# Finding the strain along [1-100] under uniaxial stress at which MoS2 (P6_3/mmc) reaches a given density

The target is a density of 5.02 g/cm³ for MoS2 (P6_3/mmc), within 0.01 g/cm³, and the setting to find is the strain along [1-100] under uniaxial stress. The runs used r2SCAN+D3(BJ) in VASP. The available settings for runs are -3, -2, -1 and 0 %, and no others.

The first setting is 0 %. The result is 4.96 g/cm³. The value so far is too low. Since stretching a crystal usually lowers its density, the next run was -1 %, which gave 4.99 g/cm³. The last two runs give a linear estimate of about -2.0 %. The next run is at -2 %, the nearest setting, and gives 5.02 g/cm³. This meets the target of 5.02 g/cm³ within the tolerance, and the search stops after three runs.